The following runs, performed with MACE-MPA-0 in MACE 0.3.16, seek the biaxial strain in the (0001) plane that brings the density of Zr4Ti2NbN7 (R-3m) to 6.89 g/cm³, with a tolerance of 0.01 g/cm³. Calculations are available only at the following settings: -1, -0.5, 0, +0.5 and +1 %.

A first calculation at 0 % returns 6.86 g/cm³.

So far the result is too low. It is known that stretching a crystal usually lowers its density. The search therefore moves to -1 %, which yields 6.92 g/cm³.

From the last two runs, a linear estimate puts the target at about -0.50 %. Of the settings available, -0.5 % lies closest, and there the result is 6.89 g/cm³.

This lies within the tolerance around the target of 6.89 g/cm³, and the search ends after three runs.